Biaxial strain in the (0001) plane required for a target density in MgSiAsP (R3m)

For MgSiAsP (R3m), the biaxial strain in the (0001) plane giving a density of 2.903 g/cm³, within 0.010 g/cm³, is located through PET-MAD-S 1.6 calculations in UPET. The answer must come from runs at -3, -1.5, 0, +1.5 and +3 %, since these are the only settings that can be computed.

Run 1 is at -1.5 %: 2.974 g/cm³. Stretching a crystal usually lowers its density. As the value is too high, +1.5 % is the next setting to try. It gives 2.846 g/cm³. From a straight line through the last two points, the target lies near +0.2 %. At 0 %, the nearest setting, the result is 2.909 g/cm³. That meets the target within the tolerance. The search stops here after three runs.

For reference, the runs described above are tabulated below in chronological order.

\begin{tabular}{lr}
\hline
strain (\%) & density (g/cm³) \\
\hline
-1.5 & 2.974 \\
1.5 & 2.846 \\
0 & 2.909 \\
\hline
\end{tabular}